Which of 13 crystals of space group F-43m has a density of 3.1 g/cm³, within 0.2 g/cm³? To answer this, we calculate the density of one candidate after another with PBE in VASP.

The table below gives the mean atomic mass of every candidate, which is known beforehand.

| candidate | mean atomic mass (u) |
|---|---|
| BeSe | 43.99 |
| NdS5 | 50.76 |
| Lu4ZrO | 134.52 |
| BeSe5 | 67.31 |
| Si5Te | 44.67 |
| Zr2NbTe4 | 112.25 |
| Si4Cl | 29.56 |
| B5C2 | 11.15 |
| HfS4 | 61.35 |
| BaCaBr4 | 82.84 |
| Li4LuAl2 | 36.67 |
| CsMo4Pb | 120.65 |
| BaHf2O5 | 71.79 |

Among crystals of space group F-43m, a higher mean atomic mass has mostly gone together with a higher density in earlier results. We use this tendency to choose among the candidates.

The first candidate is BaCaBr4. Its density comes out as 4.0 g/cm³.

Too high a value calls for a lower mean atomic mass. The next candidate is BeSe5, at 67.31 u, and it yields 5.2 g/cm³.

For BeSe5, the value moved away from the target rather than toward it. The mean atomic mass is therefore not the only factor, and the search goes on. As the result is too high, we proceed to Si4Cl, whose mean atomic mass of 29.56 u is lower. The calculation gives 2.0 g/cm³.

From a linear estimate based on the last two results, the target should lie at a mean atomic mass of about 42.54 u. The nearest candidate left is BeSe (43.99 u), which gives 3.2 g/cm³.

This meets the requirement, and the search is complete after four runs.